The question is which of 10 crystals that contain calcium reaches a maximum zone-centre phonon frequency without LO shift of 806.10 cm⁻¹, with a tolerance of 20.00 cm⁻¹. Candidates are calculated individually with MACE-MPA-0 in MACE. The following values of the volume per atom come from earlier calculations on the candidates.

| candidate | volume per atom (Å³) |
|---|---|
| BaCaHf2O6 (P4mm) | 14.5 |
| Ca2ZrPbO6 (Fm-3m) | 14.9 |
| NaCa2Ta3O10 (P4/mmm) | 14.5 |
| CaSi2 (CdI2 type) | 21.2 |
| SrCaTiO4 (I4mm) | 13.4 |
| Ca2ScTaO6 (P4/mmm) | 13.2 |
| CaZr2ZnO6 (P4/mmm) | 14.3 |
| BaCaHf2O6 (I-42m) | 14.0 |
| CaAgAs (P6_3/mmc) | 22.7 |
| Ca3LaTaAl3O12 (Amm2) | 11.4 |

The candidates are crystals that contain calcium. For such crystals that contain calcium, earlier results link a larger volume per atom with a lower maximum zone-centre phonon frequency without LO shift in most cases. The choice relies on this link. For the first candidate, BaCaHf2O6 (I-42m), the maximum zone-centre phonon frequency without LO shift comes out as 771.08 cm⁻¹. The result is too low, so the next candidate has a smaller volume per atom: SrCaTiO4, at 13.4 Å³. It gives 580.66 cm⁻¹. The value for SrCaTiO4 went the wrong way, which shows that volume per atom does not fully determine the result. The search continues. To bring the value up, Ca3LaTaAl3O12 is calculated next, with a smaller volume per atom of 11.4 Å³. It yields 827.28 cm⁻¹. To bring the value down, Ca2ScTaO6 is calculated next, with a larger volume per atom of 13.2 Å³. It yields 820.61 cm⁻¹. This crystal is the one that was looked for, and the search ends here.